Among 11 crystals of space group Immm that contain oxygen, one with a band gap of 2.7 eV is sought. The tolerance is 0.1 eV. Candidates are calculated one after the other with PBE in the unnamed plane-wave code. Each candidate already has a calculated volume per atom. The values are as follows.

```
candidate       volume per atom (Å³)
Hf3SiO8                        11.60
Cs2O2                          27.55
Mg3Zn2O5                        9.84
SiO2                           11.51
Mg2ZnO3                         9.80
GeSn3O8                        11.87
Na4AlO                         25.61
KNbO2                          29.31
CaAlO                          22.14
Hf2Pd2Se2Br2O3                 22.59
Al2O3                           9.21
```

Earlier results for crystals of space group Immm that contain oxygen show a trend. Those with a larger volume per atom mostly have a smaller band gap. This guides the choice. The rule applies only to crystals of space group Immm that contain oxygen.

The first candidate is GeSn3O8. Its band gap comes out at 0.7 eV. The result is too low. Next comes Al2O3, with a smaller volume per atom of 9.21 Å³. Its value is 5.2 eV. A straight line through the last two results puts the target at a volume per atom of about 10.69 Å³. Of the remaining candidates, SiO2 comes nearest, at 11.51 Å³. It gives 3.0 eV. The last two results suggest, on a straight line, a volume per atom of about 11.82 Å³. The nearest candidate still open is Hf3SiO8 (11.60 Å³). Its result is 2.7 eV. Hf3SiO8 reaches the target of 2.7 eV with 2.7 eV. That took four runs.